The question addressed here is what share of Se replaced by Te gives Ga2Se3 (Cc) a lattice parameter b of 11.906 Å, within 0.040 Å. It is answered by a sequence of PET-OMat-S+D3(BJ) calculations in UPET. Calculations are available only at the following settings: 0, 33.3, 66.7, 83.3 and 100 %.

A first calculation at 100 % returns 12.511 Å.

At the extreme setting used first, the value was too high. This leaves only the settings on one side to be tried. The run at 83.3 % gives 12.376 Å.

From the last two runs, a linear estimate puts the target at about 25 %. Of the settings available, 33.3 % lies closest, and there the result is 11.926 Å.

This is close enough to the target of 11.906 Å to satisfy the tolerance. The search therefore ends, having required three runs.